Finding the biaxial strain in the (001) plane that gives WAs2 (C2/m) a target strain normal to the plane

We want the strain normal to the plane of WAs2 (C2/m) to come to -0.57 %, give or take 0.06 %, and we look for the biaxial strain in the (001) plane that does this. Each run is an HSE06 calculation in the unnamed plane-wave code. Our choice is restricted to -1, -0.5, +0.5 and +1 %, because these are the only settings at which a run can be done.

At +0.5 %, the starting point, the result is -0.30 %. At this point the value is too high. Recall that a crystal that is stretched in a plane usually gets thinner across it. Following this, we move to +1 %, which gives -0.60 %. This is close enough to -0.57 %, so the search is complete after two runs.